**Tuning the lattice parameter c of CaMgCuO3 (Imm2) by pressure**

Task: find the pressure at which CaMgCuO3 (Imm2) has a lattice parameter c of 11.630 Å (tolerance 0.010 Å). Calculations are run with MACE-MPA-0 in MACE. The available settings are limited to 0, 4, 8 and 12 GPa.

At 0 GPa, 11.775 Å is obtained. Because pressure usually shortens the lattice parameters, and the value obtained so far is too high, the search was moved to 8 GPa. This run gave 11.636 Å. This meets the target of 11.630 Å within the tolerance. No further runs were made.